### Selecting from crystals that contain antimony by formation energy

This search looks for a crystal with a formation energy of -1.8305 eV/atom, within 0.0800 eV/atom, among 15 crystals that contain antimony. The formation energy is calculated with SevenNet-l3i5 in SevenNet, one candidate at a time. The table below gives the known mean atomic mass of each candidate.

```
candidate	structure	mean atomic mass (u)
AlIn2SbN4	I-4	54.3
Bi3Sb5	R3m	154.5
Li2NbSbO6	R-3	32.5
In2AuSb3	P-3m1	132.0
Ga4SbAs3	Cm	78.2
Ga3InSb4	P-43m	101.4
LaMoSb3	Pbcm	120.0
Al2GaSb2As	P3m1	73.7
Hg6Sb3As	R-3m	164.4
FeCu2MoSb2	P4mm	87.1
Li2BiSbO4	Pmma	51.1
GaCoCuSb	Pmc2_1	78.5
GaIn4SbAs4	I4mm	95.0
TiCrSb2	P-3m1	85.8
SiSb2O5	Cmc2_1	44.0
```

Among crystals that contain antimony, a higher mean atomic mass mostly goes with a higher formation energy. The search uses this to choose the next candidate.

The first candidate is GaIn4SbAs4. Its formation energy comes out as -0.0281 eV/atom. The value is too high. Li2NbSbO6 is calculated next, because its mean atomic mass of 32.5 u is lower. The result is -2.0611 eV/atom. The last two results define a straight line in mean atomic mass. This line meets the target near 39.6 u. SiSb2O5 is nearest to that, at 44.0 u, and gives -1.8212 eV/atom. Its result matches the target of -1.8305 eV/atom within the tolerance. This crystal is the one sought.